The problem is to find the thickness of a film with (100) faces at which the minimum direct gap of In2SeS2 (C2) reaches 0.436 eV, within 0.030 eV. Calculations with PBE in GPAW 26.7.0 are used to answer it. Only the settings 4.9, 9.9, 14.8 and 19.8 Å may be used for runs. Intermediate values are not accessible.

Starting at 4.9 Å, we obtain 0.954 eV. The first run was made at the extreme setting, and the value obtained is too high. Only settings on one side remain, so 14.8 Å is taken next. It gives 0.521 eV. We have moved the right way but have not yet gone far enough. A run at 19.8 Å gives 0.429 eV. This agrees with the target within the tolerance, and the search concludes.